## Finding the biaxial strain in the (0001) plane that gives ZrMoN2 (P-6m2) the mean nearest-neighbour distance we want

We want the biaxial strain in the (0001) plane at which the mean nearest-neighbour distance of ZrMoN2 (P-6m2) reaches 2.1030 Å, within 0.0020 Å, and we find it with PBEsol calculations in VASP. We can only run calculations at -0.5, 0, +0.5 and +1 %, so those are the settings we have to work with.

At 0 %, our first calculation gives 2.0919 Å. Right now we are too low. Here the physics helps: stretching a crystal usually moves its atoms apart. That points us to +1 %, which gives 2.1128 Å.

A straight line through the last two runs hits the target at about +0.53 %. The nearest setting we can use is +0.5 %, and it gives 2.1024 Å. Close enough: the result sits within the tolerance, so the search ends here.

The table below lists every run from above, in the order we ran them.

| strain (%) | mean nearest-neighbour distance (Å) |
|---|---|
| 0 | 2.0919 |
| 1 | 2.1128 |
| 0.5 | 2.1024 |